### Selecting from crystals that contain tin by band gap

The question is which of 13 crystals that contain tin reaches a band gap of 4.1 eV, within 0.2 eV. We answer it by calculating one candidate after the other with RS-DDH in VASP. Before these calculations, the structures were relaxed with a different method, HSE06. We start from the mean atomic mass of the candidates, known in advance and given in the following table.

| candidate | mean atomic mass (u) |
|---|---|
| SrSnO3 (Imma) | 50.9 |
| Li8SnPbO8 (Amm2) | 28.3 |
| SnSiO4 (P6_3) | 35.1 |
| ZrSnO4 (Pmmn) | 45.7 |
| MgSnO3 (R-3) | 38.2 |
| SnSiO4 (P321) | 35.1 |
| SrSnO3 (Pnma) | 50.9 |
| ZrSnO4 (P-4m2) | 45.7 |
| Li8SiSnO8 (Amm2) | 18.4 |
| SnO2 (P4_2/nmc) | 50.2 |
| ZnSnO3 (R-3) | 46.4 |
| Ti2SnPbO6 (I4mm) | 51.8 |
| Li8ZrSnO8 (Amm2) | 21.9 |

For crystals that contain tin, earlier results suggest that mean atomic mass and band gap mostly move in opposite directions. A candidate with a higher mean atomic mass is therefore likely to have a smaller band gap, and we choose accordingly. Our first candidate, SnO2, has a band gap of 2.9 eV. Too low, then, and so the next candidate should have a lower mean atomic mass. We take MgSnO3 (38.2 u) and find 5.6 eV. Since we are above the target, we choose a crystal with a higher mean atomic mass. ZnSnO3, at 46.4 u, gives 4.0 eV. This crystal meets the requirement, which completes the search.